The biaxial strain in the (001) plane at which Hf2Au (I4/mmm) reaches a target mean nearest-neighbour distance

We search for the biaxial strain in the (001) plane that sets the mean nearest-neighbour distance of Hf2Au (I4/mmm) to 3.0010 Å within 0.0004 Å. Each run uses revPBE in SIESTA. Calculations are available only at 0, +1.5, +3 and +4.5 %.

The first run, at +3 %, gives 2.9975 Å.

The result to date is too low. The next step follows from the fact that stretching a crystal usually moves its atoms apart. Setting +4.5 % gives 3.0008 Å.

This is within the tolerance, so no further run is needed.